Screening of crystals that contain indium for density

The task is to identify which of 9 crystals that contain indium has a density of 5.858 g/cm³, within 0.200 g/cm³. The density is calculated for one candidate at a time with PBEsol in the unnamed code.

For all candidates, the mean atomic mass is available in advance, as given in the following table.

| candidate | mean atomic mass (u) |
|---|---|
| YAl2InN4 (I-4m2) | 39.2 |
| InCu2N (R-3m) | 64.0 |
| YSc2In2N5 (Cm) | 47.8 |
| GaInAs2 (Pmc2_1) | 83.6 |
| Sc3InC (Pm-3m) | 52.3 |
| In2Ag9Sb (P2/m) | 110.2 |
| In2GeTe (I-42d) | 107.5 |
| Ti2InW (P4/mmm) | 98.6 |
| InPd3 (Cu3Au type) | 108.5 |

Earlier results for crystals that contain indium show that those with a higher mean atomic mass mostly have a higher density. This guides the choice of the next candidate.

For InPd3, the first candidate, the calculated density is 11.519 g/cm³.

With the result too high, a candidate with a lower mean atomic mass is selected, namely YAl2InN4 at 39.2 u. It yields 5.851 g/cm³.

This crystal matches the target of 5.858 g/cm³ within the tolerance. The search ends after two runs.